Search over biaxial strain in the (110) plane for a target in-plane stress in RbTiCuN2 (P-4m2)

We asked at which biaxial strain in the (110) plane the in-plane stress of RbTiCuN2 (P-4m2) reaches -2.16 GPa, to within 0.30 GPa, and answered this with PET-OMat-S+D3(BJ) calculations in UPET. Runs could be performed only at -1.6, -0.8, +0.8 and +1.6 %.

A first run at +1.6 % gives 2.86 GPa. Our value is too high. We know that more stretching needs more tensile stress, so the next setting to try is +0.8 %, and it yields 1.48 GPa.

The linear estimate based on the last two runs is about -1.31 %. At -1.6 %, the nearest setting available, the result is -3.24 GPa. A straight line through the last two runs reaches the target at about -1.05 %. The nearest available setting is -0.8 %, which gives -1.53 GPa. The search ends without a setting that satisfies the tolerance. Although the target of -2.16 GPa falls between the results at -1.6 % and -0.8 %, both miss it by more than the tolerance. The nearer result is that of -0.8 %, at -1.53 GPa, and interpolating linearly gives about -1.09 %.